Tuning the strain normal to the plane of Co3Pd (C2/m) by biaxial strain in the (001) plane

This memo records a search for the biaxial strain in the (001) plane at which Co3Pd (C2/m) reaches a strain normal to the plane of −0.96 %, give or take 0.09 %. All runs use MACE-MPA-0 in MACE. I can run the calculation at -1.5, -0.75, +0.75 and +1.5 % and at no other setting.

At +0.75 % the result is −0.47 %. Status: the value is too high. From physics, a crystal that is stretched in a plane usually gets thinner across it. I therefore ran +1.5 % next, which returned −0.95 %. That meets the target within tolerance. I ended the search after two runs.